Calculations with PET-OMat-S in UPET are used, one candidate at a time, to find which of 10 crystals of space group F-43m that contain selenium has a minimum optical phonon frequency of 73 cm⁻¹ to within 1 cm⁻¹.

From earlier calculations, the bulk modulus is available for every candidate. These values appear in the table that follows.

| candidate | bulk modulus (GPa) |
|---|---|
| Mn4AlCuSe8 | 65.5 |
| LiInCo4Se8 | 66.6 |
| Al4GaHgSe8 | 56.5 |
| LiScCo4Se8 | 70.0 |
| MgSc4CdSe8 | 57.5 |
| InMo4Se8 | 68.7 |
| MgSc4MnSe8 | 57.3 |
| LiAlCo4Se8 | 71.4 |
| Ti4AlCuSe8 | 71.7 |
| Sc4MnZnSe8 | 60.1 |

Within crystals of space group F-43m that contain selenium, earlier results show that the minimum optical phonon frequency is mostly higher where the bulk modulus is higher. This tendency guides the selection.

1. With MgSc4CdSe8 as the first candidate, the result is 64 cm⁻¹.
2. To bring the value up, the next candidate is Sc4MnZnSe8, whose bulk modulus is higher at 60.1 GPa. The result is 65 cm⁻¹.
3. The result is too low, so the next candidate should have a higher bulk modulus: Mn4AlCuSe8, at 65.5 GPa, which gives 73 cm⁻¹.

With this result inside the tolerance, the search among crystals ends after three runs.